# Strain along [1-100] under uniaxial stress needed for a chosen volume per atom in WMoSe2S2 (P-6m2)

Which strain along [1-100] under uniaxial stress brings the volume per atom of WMoSe2S2 (P-6m2) to 18.62 Å³ within 0.01 Å³? Runs with PBE+D3(BJ) in VASP 6.6.1 answer this. We can only run the calculations at -0.75, 0, +0.75 and +1.5 %.

At 0 %, the first run gives 18.53 Å³.
So far the result is too low. We know that stretching a crystal usually gives it more volume. This points to +0.75 %, which gives 18.62 Å³.
This is within the tolerance, so the search ends.